Among 12 crystals that contain selenium, we seek one with a mean nearest-neighbour distance of 3.066 Å ± 0.030 Å, computing candidates in turn with PBEsol using VASP 6.6.1.

The mean atomic mass, already known, is listed for each candidate:

| candidate | mean atomic mass (u) |
|---|---|
| Hg2SeS (Cm) | 128.05 |
| KGaSeO (Pmm2) | 50.95 |
| ZnBe3Se2S2 (P3m1) | 39.31 |
| MgAl2Se4 (I-42m) | 56.31 |
| La3Se4Br (C2/m) | 101.56 |
| Cd5Se4S (R3m) | 91.00 |
| Pb4Te2SeS (C2/m) | 149.38 |
| Li6SeC (P-6m2) | 16.58 |
| Mg3SeO6 (R-3) | 24.79 |
| PtSe (P4_2/m) | 137.03 |
| MnSe2 (Pnma) | 70.96 |
| Sr2SeSO2 (R3m) | 53.04 |

The choice is guided by earlier results for crystals that contain selenium: those with a higher mean atomic mass mostly have a larger mean nearest-neighbour distance.

1. The first candidate, Sr2SeSO2, gives 2.018 Å.
2. Too low. A higher mean atomic mass is needed, so Pb4Te2SeS (mean atomic mass 149.38 u) is calculated, giving 3.049 Å.

Pb4Te2SeS satisfies the target of 3.066 Å, giving 3.049 Å.